## A survey of films with (11-20) faces for a chosen electron affinity

Out of 12 films with (11-20) faces, we look for a crystal whose electron affinity comes to 4.088 eV, allowing 0.090 eV. Its electron affinity is computed candidate by candidate with LDA in CP2K. Before these calculations, the crystal structures had been relaxed with a different method, namely PBE.

Before the search begins, it helps to recall the band gap of each candidate, which earlier calculations have already provided. These values are given in the following table.

| candidate | crystal structure | film | band gap (eV) |
|---|---|---|---|
| Ga5As3P2(11-20) | R3m | 6.0 Å | 0.4 |
| Al2Ga3Sb3As2(11-20) | R3m | 4.3 Å | 1.3 |
| K2Pb2SbP(11-20) | P3m1 | 8.9 Å | 0.4 |
| Al2Ga3Sb5(11-20) | R3m | 4.4 Å | 1.1 |
| ScAlN2(11-20) | P3m1 | 8.3 Å | 2.1 |
| ScGaN2(11-20) | P3m1 | 10.2 Å | 1.8 |
| Cs6IClO2(11-20) | P-6m2 | 16.2 Å | 1.0 |
| SnPb4Se5(11-20) | R-3m | 8.7 Å | 0.8 |
| YAlN2(11-20) | R3m | 3.4 Å | 1.3 |
| Si2Ge3Sn(11-20) | P3m1 | 6.2 Å, H-capped | 1.3 |
| YSc2AlN4(11-20) | R3m | 4.8 Å | 1.2 |
| SiPbC2(11-20) | P3m1 | 3.4 Å | 0.7 |

The choice of candidates is guided by what earlier results show for films with (11-20) faces, namely that those with a larger band gap mostly have a smaller electron affinity.

1. For the first candidate, Ga5As3P2(11-20), the electron affinity is found to be 4.922 eV.
2. Since the value lies above the target, we turn to a crystal with a larger band gap, namely SnPb4Se5(11-20) with 0.8 eV, and obtain 4.028 eV.

This crystal is therefore the one the search was looking for.